Which of the crystals that contain aluminium has the required band gap

This search goes through 14 crystals that contain aluminium one at a time, calculating the band gap with G0W0@PBE in VASP 6.6.1, until one reaches 1.774 eV within 0.200 eV. Relaxation of the structures had been done with PBEsol ahead of these runs.

The mean atomic mass is already known for each candidate:

```
candidate           mean atomic mass (u)
Al2GaAs2P (P3m1)                   50.75
KAlMo2O8 (P-3m1)                   32.16
Al2GaBN4 (P3m1)                    23.82
AlP (wurtzite)                     28.98
Al3In2BN6 (P1)                     33.79
RbAlO2 (Fd-3m)                     36.11
TaAlO4 (I-4m2)                     45.32
Al3SbP2 (I-4m2)                    44.11
ZrAl2PbO6 (P4/mmm)                 44.84
AlGaB2N4 (Amm2)                    21.79
AlInO3 (R3m)                       37.96
AlGaB2O6 (R-3)                     21.43
Al3GaP4 (P-43m)                    34.32
AlGa2InAs2P2 (Pm)                  61.63
```

For crystals that contain aluminium, earlier results show that a higher mean atomic mass mostly goes with a smaller band gap. The choice of candidate follows this.

1. We began with AlGaB2O6, which gives 7.590 eV.
2. That is too high, so next is a crystal with a higher mean atomic mass: AlGa2InAs2P2, at 61.63 u. It gives 1.168 eV.
3. Below the target, hence a lower mean atomic mass: Al2GaAs2P, with 50.75 u, gives 1.835 eV.

So this is the one, and the search is complete after three runs.